You wanted to know what strain along [100] under uniaxial stress brings the mean nearest-neighbour distance of TaCu (C2/m) to 2.4872 Å, give or take 0.0005 Å. I ran PBEsol calculations in GPAW to find out. I should mention that I'm limited to -1.5, -1, -0.5 and 0 %, and runs at any other setting aren't possible.

A first calculation at −1 % came out at 2.4898 Å.

Because stretching a crystal usually moves its atoms apart, a value that is too high tells you which side of the range to search. I therefore went to −1.5 % and got 2.4874 Å. That falls within the tolerance, so no further runs were needed.